Tuning the volume per atom of Ni4Si3Ge (R3) by biaxial strain in the (0001) plane

Target: volume per atom of 11.854 Å³ for Ni4Si3Ge (R3), within 0.010 Å³. Setting to vary: biaxial strain in the (0001) plane. Calculations with PBE in Quantum ESPRESSO. Settings are limited to -3, -2, -1 and 0 %. Other values cannot be run.

Initial setting −2 %. Got 11.768 Å³. 0 % is next, because stretching a crystal usually gives it more volume and the value so far is too low. It gives 11.970 Å³. A line through the last two points hits the target near −1.1 %. Closest option is −1 %. Got 11.860 Å³. This is within the tolerance of the target. The search ends.